**Which pressure gives Ni5Ge3 (C2/c) the volume per atom we want**

The question here is at which pressure the volume per atom of Ni5Ge3 (C2/c) reaches 11.66 Å³, within 0.05 Å³. We answer it with PET-OMAD-S calculations in UPET. The available settings are 0, 5, 10, 15 and 20 GPa, and no others can be run.

At 15 GPa, the first calculation gives 11.11 Å³. So far the result is too low. The physics helps here: pressure lowers the volume per atom. Following that, we go to 10 GPa, which gives 11.36 Å³.

Drawing a straight line through the last two results puts the target near 4.0 GPa. We run the closest setting, 5 GPa, and get 11.64 Å³. That lands within the tolerance, so we are done after three runs.